On the share of Sr replaced by Ca required for a given density of BaSr3Sb2O (I4mm)

Calculations with r2SCAN, performed in the unnamed code, are used to determine the share of Sr replaced by Ca at which BaSr3Sb2O (I4mm) attains a density of 4.48 g/cm³, to within 0.03 g/cm³. The set of settings at which calculations were possible is limited to 0, 33.3, 66.7 and 100 %.

The starting point is 0 %, for which the calculation returns 4.87 g/cm³. A value that is too high at an extreme setting leaves only one direction open. Accordingly, 33.3 % was examined next, and it gave 4.63 g/cm³.

A straight line through the preceding two runs meets the target at approximately 54 %. Since 66.7 % is the nearest setting available, the calculation is made there, giving 4.47 g/cm³. This value meets the target of 4.48 g/cm³ within the tolerance, so no further runs are required.